This entry records a search over biaxial strain in the (001) plane for Ga2TeSe (Ima2). The target is a band gap of 0.770 eV, within 0.020 eV, and each run is a G0W0@HSE06 calculation in VASP 6.6.1. I used structures relaxed with HSE06 as input for these calculations. The available runs cover -1.5, 0, +1.5 and +3 % and nothing in between.

Starting at +3 %, I obtain 0.844 eV.
My first run used a setting at one end of the available range, and the value came out too high. That left only the settings on one side. I ran +1.5 % next, and it gave 0.721 eV.
I found no setting that works. +1.5 % and +3 % are neighbouring settings, and the target of 0.770 eV lies between their results, but neither result is within the tolerance. The closer one is +1.5 %, at 0.721 eV. A straight line between the two results reaches the target at about +2.1 %.